Task: find the biaxial strain in the (001) plane that gave GaIn3N4 (Pm) a density of 6.458 g/cm³, to within 0.010 g/cm³. The calculations were done with PBE in Quantum ESPRESSO 7.5. Only -1.5, -0.75, 0, +0.75 and +1.5 % were open to calculation, so the answer had to be chosen from among these values.

A first run was made at 0 %. It gave 6.571 g/cm³. At this stage the value was too high. It is known that stretching a crystal usually lowers its density. The search therefore continued with +1.5 %, and the result was 6.453 g/cm³. The result was close enough to 6.458 g/cm³, within the tolerance, and the search stopped here.